In this exercise we ask at which share of Sb replaced by As the lattice parameter b of GaIn5Sb5P (Cm) reaches 4.35 Å, within 0.01 Å. We answer the question with WC calculations in SIESTA. Only 0, 20, 60, 80 and 100 % are available as settings for the runs, and any answer must be chosen from among them.

A first run at 20 % gives a value of 4.46 Å. The value lies above the target. Since one run does not show the direction, we try 60 % next, which gives 4.35 Å. This meets the target of 4.35 Å within the tolerance, and the search is complete.